Which of these 10 crystals of space group I-4m2 that contain oxygen has a density of 5.848 g/cm³, within 0.100 g/cm³? We find out by calculating density for one candidate after another with PET-MAD-S 1.6 in UPET.

We start from the mean atomic mass of each candidate, which is already known:

```
candidate	mean atomic mass (u)
NbWO4	56.79
LiLaBi2O7	61.44
MgZn2O3	33.84
HfWO4	71.05
LaTaO4	63.98
W4BO	127.03
ZrWO4	56.51
ZrHfSi2O8	37.82
TiWO4	49.28
WSi2SnO8	40.56
```

For crystals of space group I-4m2 that contain oxygen, a higher mean atomic mass has mostly gone with a higher density in earlier results, so that's a useful guide here.

Starting with NbWO4, the result is 8.314 g/cm³. The value being too high, the search turns to ZrHfSi2O8, which has a lower mean atomic mass (37.82 u). Its calculated value is 5.779 g/cm³. So the search stops here: this crystal is the one, found after two runs.